Determination of the strain along [0001] under uniaxial stress required for a target band gap in Zn3AlInO6 (R3m)

For Zn3AlInO6 (R3m), the strain along [0001] under uniaxial stress required to bring the band gap to 1.288 eV, within 0.006 eV, was established by a series of PBEsol calculations with VASP 6.6.1. The available settings are restricted to -1, 0, +1 and +2 %.

The first calculation, performed at +1 %, yielded 1.247 eV. The first result is below the target, so a second point at -1 % was calculated to find the direction of change. A value of 1.325 eV was obtained.

Linear estimation from the last two runs gives approximately -0.1 %. The calculation was therefore performed at 0 %, the nearest setting available, and gave 1.288 eV. Agreement within the tolerance was thereby reached after three runs, and the search was ended.

For reference, the runs discussed above are tabulated below in the order in which they were made.

\begin{tabular}{lr}
\hline
strain (\%) & band gap (eV) \\
\hline
1 & 1.247 \\
-1 & 1.325 \\
0 & 1.288 \\
\hline
\end{tabular}